**LiF (wurtzite): setting minimum optical phonon frequency by biaxial strain in the (0001) plane**

Target for LiF (wurtzite): minimum optical phonon frequency of 165.56 cm⁻¹, tolerance 2.00 cm⁻¹. The setting varied is biaxial strain in the (0001) plane. Calculations use PBEsol in VASP. Only -2, -1, 0, +1 and +2 % are open for calculation.

The first calculation, at 0 %, returns 145.26 cm⁻¹. The value is below target. To find the direction, a second run at +1 % gives 153.26 cm⁻¹. Straight-line estimate: +2.5 %. Next run at +2 %, the nearest available, returns 165.16 cm⁻¹. Close enough to the target of 165.56 cm⁻¹. Search finished.